Our target is a minimum direct gap of 2.59 eV, with a tolerance of 0.10 eV, somewhere among 12 crystals that contain tin. We calculate the candidates one by one with r2SCAN in VASP.

Earlier calculations have already provided the mean nearest-neighbour distance of these candidates. They are listed here.

\begin{tabular}{lr}
\hline
candidate & mean nearest-neighbour distance (Å) \\
\hline
SnO2 (Pccn) & 1.949 \\
HfPt2SnS8 (C2/m) & 2.431 \\
MgSnBiP (I2\_12\_12\_1) & 2.642 \\
Ge3SnO8 (P2/m) & 1.905 \\
Hf3SnPb2O9 (P-3m1) & 2.208 \\
CaSnF6 (Fm-3m) & 2.009 \\
Sr2HfSnO6 (P4/mmm) & 2.205 \\
HfSiGe2Sn4O16 (Fmmm) & 1.928 \\
BaSnO3 (I4/m) & 2.101 \\
Si5Ge5Sn2 (Cm) & 2.444 \\
Hf2SnPb3O9 (Cm) & 2.113 \\
PdSnS (Pca2\_1) & 2.503 \\
\hline
\end{tabular}

Earlier results for crystals that contain tin show that those with a larger mean nearest-neighbour distance mostly have a smaller minimum direct gap. This guides which candidate to try next.

First up is Si5Ge5Sn2, with a result of 0.28 eV. Too low, so we choose a smaller mean nearest-neighbour distance. The next candidate is Hf2SnPb3O9 (2.113 Å), which gives 3.52 eV. The linear estimate from the last two results is a mean nearest-neighbour distance of about 2.208 Å. We take Hf3SnPb2O9, the nearest candidate left with 2.208 Å, and obtain 2.59 eV. Its result is within the tolerance, so the search stops here with this crystal as the answer.